The task is to identify, among 9 sheets that contain selenium, one with an electron affinity of 5.2 eV within 0.1 eV. Calculations with PBE+D3(BJ) in GPAW are carried out for one candidate at a time. For each candidate, the band gap has been determined in earlier calculations. These values are as follows.

```
candidate                        form  band gap (eV)
Sb2Se3        turned 180°, Se over Se           0.39
Ga3TeSe2                 single layer           1.80
GeAsSe                   single layer           1.90
Y2Te2Se          parallel, Te over Te           0.68
Bi2Sb4Te3Se6                 2 layers           0.49
Hf3TiSe7S                    2 layers           0.31
ZrHf4Se10                single layer           0.46
BiSb5Te6Se3              single layer           0.68
PtSe2         turned 180°, Se over Se           0.85
```

Within sheets that contain selenium, earlier results suggest that the electron affinity is mostly smaller where the band gap is larger. The candidates are chosen with this in mind. The first candidate is ZrHf4Se10, whose electron affinity comes out as 5.0 eV. The result lies below the target. Accordingly, Hf3TiSe7S was selected, whose band gap of 0.31 eV is smaller. Its calculation yielded 5.2 eV. As this agrees with the target of 5.2 eV, the crystal in question is the one sought, found after two runs.